This entry searches 8 crystals that contain vanadium for a transverse speed of sound of 3.59 km/s, within 0.09 km/s. Each candidate is calculated in turn with PBEsol in the unnamed plane-wave code.

Below is the volume per atom for every candidate. These values were calculated earlier.

| candidate | structure | volume per atom (Å³) |
|---|---|---|
| VPt3 | Cu3Au type | 14.48 |
| TaV3C4 | Pm-3m | 9.41 |
| V2Ga | I4/mmm | 13.45 |
| V6CN2 | P-31m | 10.32 |
| Ta6V7 | R-3m | 15.26 |
| V2GeC | R3m | 11.49 |
| VW3N4 | P-6m2 | 9.66 |
| NbV2C | Cmcm | 11.59 |

Earlier results for crystals that contain vanadium show that a larger volume per atom mostly goes with a lower transverse speed of sound. This guides the choice of candidates. TaV3C4 is calculated first. It gives 5.22 km/s. The result is above the target. The next candidate should have a larger volume per atom. V2Ga, at 13.45 Å³, gives 3.62 km/s. The search ends with this crystal, after two runs. Its result is within the tolerance.